We want the share of O replaced by N at which TiO2 (C2/m) has a lattice parameter a of 12.2863 Å, within 0.0009 Å. To find it, runs are made with PBE in the unnamed code. Runs are possible at 0, 3.12, 6.25 and 12.5 % and at no other settings.

At 0 %, the starting point, the result is 12.2693 Å. With the first run already at an end of the range and its value too low, there was just one direction left to go. Moving that way to 6.25 % gave 12.2720 Å. That was a move in the right direction, though not a large enough one. Going further, to 12.5 %, gives 12.2867 Å. That is close enough to the target to count, and the search ends here. If we interpolate between the runs, the value of exactly 12.2863 Å corresponds to about 12.33 %.